Calculations with PBEsol, run in VASP 6.6.1, were used to find the pressure that brings the mean nearest-neighbour distance of GaInSbAs (Cm) to 2.563 Å, allowing a deviation of 0.002 Å. For this question the available runs cover 0, 0.5, 1, 1.5 and 2 GPa only.

The opening run is made at 0 GPa and comes out at 2.566 Å.

So far the result is too high. It is known that pressure usually brings the atoms closer together, so 0.5 GPa is the natural next step, and it gives 2.558 Å. Although 0 GPa and 0.5 GPa are adjacent settings whose results enclose the target of 2.563 Å, neither falls within the tolerance, so the search finds no match. Of the two, 0 GPa comes closest at 2.566 Å. A linear interpolation between them suggests the target would be reached near 0.19 GPa.